# Picking out one of the crystals of space group I4/mmm by its maximum lasting d-shell moment

We're looking among 13 crystals of space group I4/mmm for one with a maximum lasting d-shell moment of 3.69 μB, give or take 0.10 μB. Each candidate is calculated with PBEsol+DMFT in w2dynamics, one after the other. We took the structures as relaxed with PBEsol and then ran the calculations on them. DMFT describes the paramagnet at 600 K. From earlier calculations, we already know the maximum instantaneous d-shell moment of each candidate:

| candidate | max. instantaneous moment of a d shell (μB) |
|---|---|
| BaMn2Al2 | 3.54 |
| FeSiGe | 1.63 |
| Mn3N2 | 3.89 |
| Fe2CoPd | 2.63 |
| Ba2CoCu2Se2O2 | 2.70 |
| Fe2CoNi | 2.39 |
| Fe2Ni5Pd | 2.83 |
| La2CuO4 | 0.74 |
| BaMn2In2 | 3.84 |
| BaMn2Si2 | 2.73 |
| Lu2CuO4 | 0.80 |
| LaRh2Ge2 | 1.20 |
| AlFe7 | 2.54 |

We can lean on what is known for crystals of space group I4/mmm. There, those with a larger maximum instantaneous d-shell moment have mostly shown a larger maximum lasting d-shell moment, and this guides the choice.

For the first run we take FeSiGe and get 0.25 μB.

Since that's too low, we look for a larger maximum instantaneous d-shell moment. For BaMn2In2 the maximum instantaneous d-shell moment is 3.84 μB, and the result is 3.74 μB.

That is within the tolerance, so this crystal is the one we were looking for, found after two runs.